Biaxial strain in the (001) plane required for a given volume per atom of Hf2Ge (I4/mcm)

This memo describes a search for the biaxial strain in the (001) plane at which Hf2Ge (I4/mcm) has a volume per atom of 19.765 Å³, with a tolerance of 0.050 Å³. The calculations use PBE in GPAW 26.7.0. Only the following settings can be evaluated: -2, -1, 0, +1 and +2 %.

An initial run is made at 0 % and gives 19.521 Å³.

At this stage the result is too low. It is known that stretching a crystal usually gives it more volume. The search therefore moves to +1 %, where the value is 19.790 Å³. The result is close enough to the target, and the search stops after two runs.